Crystals that contain mercury: identification of a crystal with a specified Young's modulus

Target: a Young's modulus of 72 GPa within 2 GPa, among 11 crystals that contain mercury. Each candidate was calculated individually with SevenNet-0 using SevenNet. Values of the volume per atom from earlier calculations are collected below for all candidates.

```
candidate           volume per atom (Å³)
Hg5Te3Se2 (Cm)                      34.5
Be3HgSe2S2 (P3m1)                   18.8
Be3HgS4 (P3m1)                      17.0
ZnHg2Te2S (Imm2)                    30.9
HgSbSe2 (R-3m)                      25.9
Mg2Hg2Te3Se (Pmm2)                  33.9
Mg2HgTe2Se (P3m1)                   32.7
Li4HgGeO4 (C2/m)                    11.3
Rb2CdHgF6 (Fm-3m)                   19.1
Zn3HgSe2S2 (P3m1)                   23.6
Cu2HgSiTe3S (Cm)                    26.5
```

Earlier results for crystals that contain mercury show that those with a larger volume per atom mostly have a lower Young's modulus. This trend guided the choice of candidates. First, Mg2Hg2Te3Se was calculated. The result is 30 GPa. Too low. Moving to a smaller volume per atom, the next candidate is Rb2CdHgF6 (19.1 Å³), which yields 44 GPa. To raise the result, a candidate with a smaller volume per atom was selected: Li4HgGeO4, with 11.3 Å³. It gives 95 GPa. The linear estimate from the last two results is a volume per atom of about 14.8 Å³. The closest remaining candidate is Be3HgS4, with 17.0 Å³, and it yields 83 GPa. The value lies above the target. Be3HgSe2S2, whose volume per atom is larger at 18.8 Å³, was calculated next and gives 73 GPa. This crystal is the one sought, and the search ends after five runs.